The task was to find the pressure that brought the band gap of TlPbI3 (cubic perovskite) to 0.78 eV, within 0.05 eV. Each run was a PBE calculation done in Quantum ESPRESSO. We restricted ourselves to 0, 2, 4 and 6 GPa, because no calculations could be carried out at any other setting.

As a starting point we chose 0 GPa. The result was 1.42 eV. We had started at one end of the range, and the result there was already too high. Because no setting lay further out on that side, the search could only continue in the other direction. The next run used 2 GPa and returned 1.06 eV. From the last two points, a straight line gave about 3.6 GPa for the target. The nearest available setting was 4 GPa. It gave 0.76 eV. The value lay within the tolerance, and the search was complete after three runs.